**Finding a target lattice parameter c for MgCdSeS (P3m1) by varying the share of Cd replaced by Zn**

At which share of Cd replaced by Zn does the lattice parameter c of MgCdSeS (P3m1) reach 6.676 Å, within 0.010 Å? We answer this with calculations using SevenNet-l3i5+D3(BJ) in SevenNet. Runs are available at 0, 33.3, 66.7 and 100 % and at no other settings.

A first calculation at 100 % yields 6.516 Å. The value from the first run, made at the end of the range, is too low. The remaining settings all lie on one side, so 33.3 % comes next. It yields 6.676 Å. This lies within the tolerance, so we are done.